Which biaxial strain in the (110) plane gives BaCaTi2O6 (P4/mmm) a volume per atom of 12.097 Å³, within 0.040 Å³? Runs with LDA in VASP 6.6.1 settle the question. Calculations are available only at the following settings: -2.4, -1.2, 0, +1.2 and +2.4 %.

The run at 0 % comes first and gives 11.693 Å³. It is known that stretching a crystal usually gives it more volume. As the value is too low, the search moves to +2.4 % and obtains 12.081 Å³. The result meets the target of 12.097 Å³ within the tolerance, so no further run is needed. The search took two runs.